## Selecting among crystals with the Heusler structure by maximum atomic spin moment

This section identifies which of 14 crystals with the Heusler structure reaches a maximum atomic spin moment of 2.97 μB to within 0.10 μB. Each candidate is calculated in turn with LDA in GPAW. The geometries entering these calculations had been relaxed with PBEsol. For each candidate, the density of states near the Fermi level from earlier calculations is given below.

```
candidate,DOS within 0.2 eV of the Fermi level (states/eV per atom)
VCo2Ge,1.400
MnCo2Pb,0.373
FeOs2Sn,1.137
MnNi2Sn,0.683
VNi2Sn,1.117
MnNi2Si,0.710
NiAg2Ru,0.754
GaFe2Au,0.982
GaFe2Co,1.154
CoNi2Si,1.261
Ni2MoSn,1.343
NiPt2Ru,1.431
CoNi2Rh,1.832
MnAg2Sn,0.366
```

The choice of candidates follows a trend from earlier results for crystals with the Heusler structure: a higher density of states near the Fermi level mostly comes with a smaller maximum atomic spin moment. The calculation begins with GaFe2Au and yields 2.11 μB. This is below the target, so a crystal with a lower density of states near the Fermi level is next: MnNi2Sn, with 0.683 states/eV per atom. It gives 3.26 μB. Linear estimation from the last two results points to a density of states near the Fermi level of about 0.758 states/eV per atom. We take NiAg2Ru, whose density of states near the Fermi level of 0.754 states/eV per atom is the closest available, and obtain 1.42 μB. The value is too low. We therefore turn to MnNi2Si, whose density of states near the Fermi level is lower at 0.710 states/eV per atom, and obtain 2.97 μB. The search is thus complete after four runs, with this crystal as the result.